## Worked problem: a target maximum zone-centre phonon frequency without LO shift among crystals of three elements

The task is to find, among 15 crystals of three elements, one with a maximum zone-centre phonon frequency without LO shift of 209 cm⁻¹ within 20 cm⁻¹. Each candidate is calculated in turn with SevenNet-l3i5 in SevenNet. The volume per atom of each candidate is known from earlier calculations:

| candidate | volume per atom (Å³) |
|---|---|
| HfTi2O6 (C222) | 21.730 |
| Al5NiPt4 (P3m1) | 16.890 |
| Ta4CN3 (Pm-3m) | 10.866 |
| InTlTe2 (I4/mcm) | 34.774 |
| TaWC (P3m1) | 13.540 |
| Ru4GeC3 (R3m) | 13.312 |
| ScVNi2 (P4/mmm) | 14.120 |
| LuAl3O6 (R3) | 9.741 |
| GaIn2As3 (Imm2) | 27.645 |
| Ta2CrC3 (C2/m) | 10.471 |
| Al3NiCu (P-3m1) | 14.355 |
| ZrTi3Se8 (P-4m2) | 23.788 |
| Al2InSb3 (I-4m2) | 32.291 |
| HfWO4 (Pc) | 11.744 |
| ZrHfN2 (C2/m) | 11.956 |

Guide for the choice: in earlier results for crystals of three elements, the maximum zone-centre phonon frequency without LO shift is mostly lower where the volume per atom is larger.

The search begins with ZrTi3Se8, which gives 250 cm⁻¹.

The result lies above the target, so GaIn2As3, whose volume per atom is larger at 27.645 Å³, is tried. It gives 221 cm⁻¹.

This is the crystal that was looked for, so the search ends here.